The question for Sc2GeTe3Se (Imm2) is which thickness of a film with (100) faces gives an electron affinity of 4.17 eV within 0.01 eV. Runs with PW91 in GPAW 26.7.0 settle it. Structures used here come from earlier relaxations with PBEsol. The available runs cover 5.7, 8.6, 11.4 and 14.3 Å and no other settings.

Starting from 5.7 Å, the calculation returns 4.13 eV. Run one was made at the edge of the available settings. Its value was too low, which leaves settings on one side only. Setting 11.4 Å comes next and gives 4.24 eV. Since the target falls between the values at 5.7 Å and 11.4 Å, the next run is at 8.6 Å. The result is 4.17 eV. That meets the target of 4.17 eV within the tolerance. The search ends after three runs.